This section describes a search among 11 crystals of space group I-4m2 for an effective hole mass of 1.0 mₑ (tolerance 0.1 mₑ). Candidates were calculated sequentially with PBEsol in VASP.

For reference, the values of band gap obtained in earlier calculations are summarised below for all candidates.

```
candidate,band gap (eV)
Be4CdSe3S2,2.0
Cd3Se2S,0.6
Al4GaAs3P2,1.4
Mg3Hg2Te5,0.7
Cd3SeS2,0.8
ScNbSi2O8,3.0
Al5Sb3As2,0.7
Al5As2P3,1.3
NbGaO4,1.8
GaIn2AsP2,0.4
HfBN2Cl,2.9
```

The choice of the next candidate draws on earlier results for crystals of space group I-4m2, in which a larger band gap was mostly accompanied by a larger effective hole mass. The first calculation, for Be4CdSe3S2, yields an effective hole mass of 0.7 mₑ. Being below the target, this result points to a larger band gap. HfBN2Cl, with 2.9 eV, was therefore calculated next and gives 1.0 mₑ. This crystal is therefore the one sought, and the search ends here.